A target longitudinal speed of sound among crystals that contain molybdenum

Here 10 crystals that contain molybdenum are searched for a longitudinal speed of sound of 4.72 km/s, within 0.10 km/s, with one candidate at a time calculated by SevenNet-l3i5 in SevenNet 0.13.0.

The mean nearest-neighbour distance of each candidate is known from earlier calculations and is listed below.

| candidate | mean nearest-neighbour distance (Å) |
|---|---|
| Ta2MoN3 (P-6m2) | 2.196 |
| TiMo2B6 (R-3m) | 1.966 |
| SrCaWMoO8 (I-4) | 1.937 |
| Zn3Mo (Cu3Au type) | 2.752 |
| NiMo (P4/mmm) | 2.607 |
| Rb4MoS4 (P-43m) | 2.797 |
| AgMo3 (Cmmm) | 2.714 |
| CrMoSiC (R3m) | 2.170 |
| AlMo3 (Fm-3m) | 2.721 |
| CrMoC2 (R-3m) | 2.097 |

Since earlier results for crystals that contain molybdenum show a larger mean nearest-neighbour distance mostly going with a lower longitudinal speed of sound, the candidates are chosen accordingly.

First comes Ta2MoN3, with a longitudinal speed of sound of 6.22 km/s. With the result above the target, AgMo3 is chosen for its larger mean nearest-neighbour distance of 2.714 Å. It gives 4.84 km/s. On a straight line through the two latest results, the target lies near a mean nearest-neighbour distance of 2.759 Å. Among the remaining candidates, Zn3Mo (2.752 Å) is closest and yields 4.67 km/s. Since this is within the tolerance of the target value, this crystal is the one that was looked for, found after three runs.